## Finding a crystal with a given maximum zone-centre phonon frequency without LO shift among crystals of two elements

We have 9 crystals of two elements. We want one with a maximum zone-centre phonon frequency without LO shift of 515.4 cm⁻¹, give or take 20.0 cm⁻¹. Each candidate is calculated separately with PBEsol in CP2K.

From earlier calculations, we already know the bulk modulus of each candidate. Here they are.

```
candidate	structure	bulk modulus (GPa)
ZnCu	CsCl type	138
VB2	P6/mmm	300
LaSb	rock salt	57
AlNi	CsCl type	170
PbTe	rock salt	43
TaC	zinc blende	238
Al2Au	antifluorite	116
BSb	zinc blende	99
InAs	wurtzite	54
```

Here is a rule of thumb for crystals of two elements. When the bulk modulus is higher, the maximum zone-centre phonon frequency without LO shift is mostly higher, too. Earlier results support this, and we use it to choose.

We start with LaSb. The result is 131.6 cm⁻¹. Below target. We go to ZnCu, with its higher bulk modulus of 138 GPa, and get 217.4 cm⁻¹. That is too low. So we want a crystal whose bulk modulus is higher. We take TaC, with a bulk modulus of 238 GPa. It gives 648.8 cm⁻¹. That is too high. So we want a crystal whose bulk modulus is lower. We take AlNi, with a bulk modulus of 170 GPa. It gives 298.6 cm⁻¹. Look at the window first. By our rule and the results, the bulk modulus we want sits between 170 GPa and 238 GPa. Now look at what is left to try. Nothing untried lands between those two values. The nearest result came from TaC, with 648.8 cm⁻¹.